**Candidates among crystals that contain carbon with a prescribed band gap**

Among 9 crystals that contain carbon, a crystal with a band gap of 0.810 eV, within 0.060 eV, is sought. Calculations with LDA in Elk are carried out for one candidate after another. The crystal structures had been relaxed with PBE+D3(BJ) before these calculations. The following table gives the known mean atomic mass of each candidate.

\begin{tabular}{lrr}
\hline
candidate & structure & mean atomic mass (u) \\
\hline
SiC & P6\_3/mmc & 20 \\
Ge2CO2 & I-4m2 & 38 \\
LiHgB2C2 & P-3m1 & 42 \\
Be3CS & P3m1 & 14 \\
SnC & P6\_3/mmc & 65 \\
SiCO4 & Cmmm & 17 \\
Li2Be2TeC & P4mm & 29 \\
Ba3C & P6\_3/mcm & 106 \\
Li2Be2SeC & P4mm & 20 \\
\hline
\end{tabular}

The choice was guided by earlier results for crystals that contain carbon, in which the band gap is mostly smaller where the mean atomic mass is higher. First, Ba3C is calculated, giving a band gap of 0.000 eV. A crystal with a lower mean atomic mass is required, as the last value is too low. SnC, whose mean atomic mass is 65 u, yields 0.000 eV. With the result too low, Ge2CO2 is taken next, as its mean atomic mass of 38 u is lower. It gives 1.307 eV. A straight line through the last two results puts the target at a mean atomic mass of about 48 u. Of the remaining candidates, LiHgB2C2 comes closest with 42 u, and it gives 0.000 eV. The search is concluded without a match. From the results obtained and the rule used to guide the search, the wanted crystal is expected to have a mean atomic mass between 38 u and 42 u, but none of the untried candidates falls within this interval. The closest value found was that of Ge2CO2, 1.307 eV.